Screening of crystals that contain sulfur for a target band gap

Among 9 crystals that contain sulfur, the aim was to find one with a band gap of 1.05 eV, within 0.03 eV. Each candidate was calculated separately with HSEsol in VASP 6.6.1. Before these calculations, all structures had been relaxed with HSE06+D3.

The following table lists the candidates with their mean atomic mass, which did not need to be calculated.

```
candidate         mean atomic mass (u)
W2TeSe2S (P3m1)                    114
Zr2SeS3 (P-3m1)                     60
Mo4Se7S (R3m)                       81
Zr2Se3S (P-3m1)                     75
ZrS2 (CdI2 type)                    52
ZrSeS (P2/m)                        67
MoS2 (P6_3/mmc)                     53
CSO (R3m)                           20
SbS2 (C2/m)                         62
```

Earlier results showed a trend for crystals that contain sulfur: those with a higher mean atomic mass mostly had a smaller band gap. This guided which candidate was tried.

First, SbS2 was calculated, giving a band gap of 1.39 eV.

Since the result was above the target, I moved to a higher mean atomic mass and took ZrSeS (67 u). This gave 1.07 eV.

The result was within the tolerance, so this crystal was the one looked for.